From a set of 10 crystals of space group R3m, a crystal with a mean nearest-neighbour distance of 2.437 Å, within 0.010 Å, is to be found by successive PET-OMAD-S+D3(BJ) calculations with UPET.

The following table gives the mean atomic mass of each candidate, which is known in advance.

| candidate | mean atomic mass (u) |
|---|---|
| Zn4CdS5 | 53.4 |
| MgGaInO4 | 39.0 |
| Zn4PbTe5 | 110.7 |
| Mg5SeS4 | 32.9 |
| Zn4PbS5 | 62.9 |
| MgZnSe2 | 61.9 |
| WPBr | 98.2 |
| Zn2TeSe | 84.3 |
| In2SeS | 85.2 |
| Zn4PbSe5 | 86.4 |

Among crystals of space group R3m, a larger mean nearest-neighbour distance has mostly been found together with a higher mean atomic mass in earlier work. The selection is guided accordingly. For Zn4PbTe5, chosen as the starting candidate, the mean nearest-neighbour distance is found to be 2.642 Å. The value exceeds the target, so a candidate with a lower mean atomic mass is chosen. For Zn2TeSe (84.3 u), 2.461 Å is obtained. A lower mean atomic mass is sought next because the value is too high, and MgZnSe2, with a mean atomic mass of 61.9 u, gives 2.446 Å. This crystal is therefore the one sought, and the search was ended after three runs.